From a pool of 13 crystals that contain niobium, one candidate at a time is calculated with HSEsol in VASP, with the goal of finding a band gap of 5.089 eV to within 0.200 eV. The calculations employ structures relaxed in advance with r2SCAN. For each candidate, the mean atomic mass is available in advance and is shown below.

| candidate | structure | mean atomic mass (u) |
|---|---|---|
| Lu2TiNbO7 | Cm | 54.79 |
| NbTe4 | P4/mcc | 120.66 |
| NbAlSi2O8 | I-4m2 | 25.34 |
| ScNbO4 | P2/c | 33.64 |
| NbVSn2O8 | Immm | 42.44 |
| LaNbSe4 | C2/c | 91.28 |
| TaNb3As2N2 | Cm | 79.69 |
| TiNbO4 | I-4m2 | 34.13 |
| NbS | I4_1md | 62.48 |
| LaNbO4 | C2/c | 49.30 |
| NbO2 | rutile | 41.63 |
| TaNb2VO10 | Pm | 41.26 |
| HfNbO4 | P-42_1m | 55.90 |

In the case of crystals that contain niobium, earlier work shows that a higher mean atomic mass is largely associated with a smaller band gap, and the search is steered accordingly.

1. The initial calculation, for TaNb2VO10, returns a band gap of 2.873 eV.
2. As this falls short of the target, a crystal with a lower mean atomic mass is chosen next: ScNbO4, with 33.64 u, which gives 5.011 eV.

The result agrees with 5.089 eV within the tolerance, so this crystal is the one sought.